This search aims to identify, among 14 crystals that contain selenium, one whose effective electron mass equals 0.137 mₑ within 0.010 mₑ. The effective electron mass of each candidate is computed individually with WC in SIESTA. For each candidate, the minimum direct gap has already been calculated. The values are as follows.

| candidate | structure | minimum direct gap (eV) |
|---|---|---|
| Mg7Te5SeS | Cm | 2.15 |
| Mg5SeS4 | Cm | 2.89 |
| SrSe | rock salt | 2.97 |
| Mg3Cd3Se5S | P3m1 | 1.27 |
| Al3GaSe6 | R3 | 0.75 |
| Mg2TeSe | R3m | 1.74 |
| Mg3HgSeS3 | P3m1 | 1.35 |
| Cd7Te5SeS | Cm | 0.52 |
| Zn5TeSeS3 | Imm2 | 1.31 |
| ZnPbSeS | R3m | 1.56 |
| Cd5SeS4 | Cm | 0.97 |
| Zn2TeSe | R3m | 0.54 |
| LiInSe2 | Pna2_1 | 1.65 |
| Mg3ZnSeS3 | Pmm2 | 2.60 |

For crystals that contain selenium, the effective electron mass is mostly larger where the minimum direct gap is larger, according to earlier results. This relation informs the selection.

The first crystal taken up is Mg5SeS4, and its effective electron mass is found to be 0.229 mₑ. To bring the result down, a candidate with a smaller minimum direct gap is needed. The next calculation is for Mg7Te5SeS, with a minimum direct gap of 2.15 eV, and gives 0.192 mₑ. A straight line through the last two results puts the target at a minimum direct gap of about 1.05 eV. Of the remaining candidates, Cd5SeS4 comes closest (0.97 eV), and it gives 0.103 mₑ. From the last two results, a straight line gives a minimum direct gap of about 1.42 eV as the estimate for the target. The candidate closest to it among those remaining is Mg3HgSeS3 (1.35 eV), for which the calculation gives 0.168 mₑ. Joining the last two results by a straight line places the target near a minimum direct gap of 1.17 eV. Among the candidates left, Mg3Cd3Se5S (1.27 eV) is the closest, and its calculation yields 0.142 mₑ. With this result inside the tolerance, the search identifies this crystal as the one sought.